Here's a search through 13 crystals that contain gold for a mean nearest-neighbour distance of 2.8338 Å (tolerance 0.0300 Å). Each mean nearest-neighbour distance is an r2SCAN calculation in VASP, done one candidate at a time.

These are the candidates, along with their mean atomic mass, which is already known:

| candidate | mean atomic mass (u) |
|---|---|
| AgAu2Pt3 (C2) | 181.2 |
| CuAu3Pd (P3m1) | 152.2 |
| In7Au4Sb (P-43m) | 142.8 |
| FeAu7 (Fm-3m) | 179.3 |
| GaAu (Pnma) | 133.3 |
| Au2HgSiSe4 (I-42m) | 117.3 |
| V3Au (Pm-3n) | 87.4 |
| InAu2Bi (P-6m2) | 179.4 |
| InAu2BiO4 (P-3m1) | 97.7 |
| Au2SnBi2Sb (Pmm2) | 175.4 |
| Cs2AgAuBr6 (I4/mmm) | 105.0 |
| TiGaAu2 (Heusler) | 127.9 |
| AlAuPt2F12 (P-1) | 52.6 |

Looking at earlier results for crystals that contain gold, those with a higher mean atomic mass tend to have a larger mean nearest-neighbour distance. I used that to pick candidates.

1. I started with CuAu3Pd, which gives 2.6178 Å.
2. That's too low, so next is a crystal with a higher mean atomic mass: InAu2Bi, at 179.4 u. It gives 2.8351 Å.

This one meets the target of 2.8338 Å, so the search ends here after two runs.